### Searching crystals of two elements for a crystal with a chosen maximum zone-centre phonon frequency without LO shift

Which of 11 crystals of two elements has a maximum zone-centre phonon frequency without LO shift of 97.30 cm⁻¹, within 10.00 cm⁻¹? To find out, the maximum zone-centre phonon frequency without LO shift is calculated with SevenNet-0 in SevenNet, one candidate at a time.

Each candidate comes with a known mean atomic mass, collected in the table below.

| candidate | structure | mean atomic mass (u) |
|---|---|---|
| CoCu7 | P-6m2 | 62.97 |
| CoMo2 | I4/mcm | 83.61 |
| ZnSe | wurtzite | 72.18 |
| Li2Mg | cubic Laves | 12.73 |
| Mo5B6 | Cmmm | 49.51 |
| Si5Sn7 | Cm | 80.95 |
| TaGe | zinc blende | 126.79 |
| Ni5Cu3 | R-3m | 60.51 |
| Al2Ru | CdI2 type | 51.68 |
| TaPd | CsCl type | 143.69 |
| CoNi | P4/mmm | 58.81 |

For crystals of two elements, previous calculations show that those with a higher mean atomic mass usually have a lower maximum zone-centre phonon frequency without LO shift, and the search makes use of this trend. First in line is TaGe, with a calculated maximum zone-centre phonon frequency without LO shift of 264.20 cm⁻¹. Since the value is above the target, the search moves to a crystal with a higher mean atomic mass, namely TaPd (143.69 u), which gives 92.45 cm⁻¹. That is within the tolerance, so this crystal is the one the search was looking for, found after two runs.